We seek, among 11 crystals that contain carbon, one with a band gap of 8.43 eV (tolerance 0.30 eV). Candidates are calculated one by one with HSE06+D3 in VASP. Earlier calculations give the mean nearest-neighbour distance of each candidate, listed below.

```
candidate       structure  mean nearest-neighbour distance (Å)
CO2                  R-3c                               1.1621
PbH9C3Cl           P2_1/m                               1.2734
CO2                  Pbcn                               1.1622
Te2C             P4_2/mnm                               1.8960
CS2              P4_2/mnm                               1.5412
PH2C8SF3              P-1                               1.3372
C11F7                C2/m                               1.3247
ZnH14C14N2Cl2O        P-1                               1.2332
Te6H2C7               P-1                               1.5715
H4C5               P2_1/c                               1.1199
H3C4S              P2_1/c                               1.1952
```

In earlier results for crystals that contain carbon, the mean nearest-neighbour distance and band gap mostly move in opposite directions, a larger mean nearest-neighbour distance going with a smaller band gap. This shapes the choice. Candidate 1 is H3C4S, with a band gap of 3.49 eV. Too low. We therefore take CO2 (R-3c), whose mean nearest-neighbour distance is smaller (1.1621 Å), and obtain 8.38 eV. This crystal therefore meets the requirement, which ends the search.